Finding the biaxial strain in the (001) plane that sets the mean nearest-neighbour distance of CsF (rock salt)

We wish to know the biaxial strain in the (001) plane at which the mean nearest-neighbour distance of CsF (rock salt) comes to 2.95 Å, give or take 0.01 Å. Calculations with PET-MAD-S 1.6, carried out in UPET 0.3.1, will settle the question. Only the settings 0, +1.5, +3 and +4.5 % can be computed. Intermediate values are not available.

The opening run is made at +3 %, and it returns 2.97 Å. Since the result is too high and its trend is not yet known, a second calculation is carried out at +1.5 %, giving 2.99 Å. A straight line through the last two runs reaches the target at about +4.5 %. The nearest available setting is +4.5 %, which gives 2.95 Å. So +4.5 % is the answer, since it gives 2.95 Å. This took three runs.

The table that follows lists each run in turn, in the order in which it was made.

<table>
<tr><th>strain (%)</th><th>mean nearest-neighbour distance (Å)</th></tr>
<tr><td>3</td><td>2.97</td></tr>
<tr><td>1.5</td><td>2.99</td></tr>
<tr><td>4.5</td><td>2.95</td></tr>
</table>